**Screening films with (001) faces that contain oxygen by work function**

Target: work function of 1.82 eV, tolerance 0.10 eV, among 12 films with (001) faces that contain oxygen. Work function is computed per candidate, using PBEsol in the unnamed code. For each candidate, mean nearest-neighbour distance is already known from earlier calculations:

| candidate | crystal structure | film | mean nearest-neighbour distance (Å) |
|---|---|---|---|
| LaRhO3(001) | Pnma | 8.1 Å | 2.0761 |
| Na2LiNi3O6(001) | P-1 | 12.4 Å | 1.9518 |
| Ba2MoO4(001) | I4/mmm | 20.2 Å | 2.2132 |
| VInO3(001) | Pnma | 10.4 Å | 1.9584 |
| Sr2VO4(001) | I4/mmm | 6.3 Å | 2.1168 |
| Sr2AlO4(001) | I4/mmm | 18.7 Å | 2.0807 |
| SrNiO2(001) | Cmcm | 3.7 Å | 1.9642 |
| HfVO4(001) | P2_1/c | 10.2 Å | 1.8786 |
| SrVPbO4(001) | – | 13 Å, Pb at the surface | 2.1017 |
| SrCaVO4(001) | – | 13 Å, Ca at the surface | 2.0706 |
| BaSrVO4(001) | – | 13 Å, Ba at the surface | 2.1084 |
| AlWO4(001) | P2_1/c | 10.0 Å | 1.8599 |

Earlier results on films with (001) faces that contain oxygen show a trend: where mean nearest-neighbour distance is larger, work function is mostly smaller. Candidates are chosen with this in mind.

Starting point Na2LiNi3O6(001), result 3.49 eV. Result too high. Next candidate SrVPbO4(001), mean nearest-neighbour distance 2.1017 Å, larger than before. Result 2.79 eV. The result is above target, so Ba2MoO4(001), with a larger mean nearest-neighbour distance of 2.2132 Å, is next. It gives 1.03 eV. This lies below the target. A crystal with a smaller mean nearest-neighbour distance is tried next: Sr2VO4(001), at 2.1168 Å. The result is 1.80 eV. The result is close enough to 1.82 eV, so this crystal is the one. Search finished.